The question here is at which pressure the minimum direct gap of Al3GaB2N6 (P3m1) reaches 5.256 eV, within 0.020 eV. I answered it with HSE06@PBE calculations in GPAW 26.7.0. Before these calculations, all structures were relaxed with PBEsol. The set of possible settings is 0, 4, 8 and 12 GPa, and no others can be run.

A first run is made at 0 GPa. It gives 5.007 eV.

The first result, taken at the outermost setting, was under the target. The search can only move one way from there, so 8 GPa followed, giving 5.261 eV. The target of 5.256 eV is met within the tolerance. The search took two runs.